Dependence of the volume per atom of HfTiSi4 (Amm2) on biaxial strain in the (001) plane

The task is to locate the biaxial strain in the (001) plane for which the volume per atom of HfTiSi4 (Amm2) equals 15.58 Å³, with a tolerance of 0.06 Å³. All runs use PW91 in SIESTA. Runs can be carried out at -3, -1.5, 0, +1.5 and +3 %, and at no other settings.

The search begins at -3 %, where the result is 15.02 Å³. Given that stretching a crystal usually gives it more volume, and that the present value is too low, the setting -1.5 % follows. Its result is 15.29 Å³. A linear estimate based on the last two results gives about +0.1 %. At 0 %, the nearest available setting, the value is 15.56 Å³. That value is acceptable, and the search is complete.

All calculations made in the course of the search appear in the following table, in chronological order.

| strain (%) | volume per atom (Å³) |
|---|---|
| -3 | 15.02 |
| -1.5 | 15.29 |
| 0 | 15.56 |